## Searching crystals that contain gallium for a given elastic constant C33

The question here is which of 12 crystals that contain gallium reaches an elastic constant C33 of 282.46 GPa, within 3.00 GPa. Candidates are calculated one after the other with SG4, using VASP 6.6.1.

For each candidate, the volume per atom is already known from previous calculations. These values are listed below.

| candidate | structure | volume per atom (Å³) |
|---|---|---|
| Ga2TeSe2 | I4_1md | 27.94 |
| Ga3CuP2Te2 | P-4m2 | 23.11 |
| Zn2GaAgTe4 | I-42m | 28.77 |
| Sc2AlGa | P4/mmm | 18.55 |
| Ga2TeS2 | I4_1md | 24.91 |
| Ga2In5As7 | R3m | 26.56 |
| Ga3CuP2Se2 | P-4m2 | 20.68 |
| GaHgSbTe | R3m | 31.24 |
| GaAgHg2Te4 | I-42m | 32.08 |
| Ga2In5Sb7 | R3m | 32.81 |
| Sc2GaCu | P4/mmm | 17.59 |
| Ga2In5N7 | R3m | 14.28 |

Among crystals that contain gallium, earlier results suggest that the elastic constant C33 mostly falls as the volume per atom rises. The search uses this to choose the next candidate.

The first candidate is Ga2TeS2, and its elastic constant C33 comes out as 51.25 GPa. Too low, so the next choice is Sc2GaCu, whose volume per atom is smaller (17.59 Å³). The result is 125.64 GPa. That is below the target. The next candidate therefore has a smaller volume per atom: Ga2In5N7, at 14.28 Å³, which gives 282.04 GPa. At 282.04 GPa, the value for Ga2In5N7 is close enough to 282.46 GPa, and the search stops after three runs.